At which strain along the line at right angles to a shortest lattice vector under uniaxial stress does WSeS (single layer) attain a minimum direct gap of 2.740 eV, to within 0.008 eV? This was determined from PBE0@PBE calculations performed with GPAW. All structures used here were relaxed beforehand with PBEsol. Calculations are available only at the following settings: 0, +1, +2 and +3 %.

The first run, at +2 %, gives 2.797 eV. As the result lies above the target and a single run does not indicate which way to proceed, we tried +1 %, which gives 2.856 eV.

Drawing a straight line through the two most recent runs gives an estimate of about +3.0 %. The nearest setting available is +3 %, which yields 2.735 eV. With the target of 2.740 eV reproduced within the tolerance, the search is complete.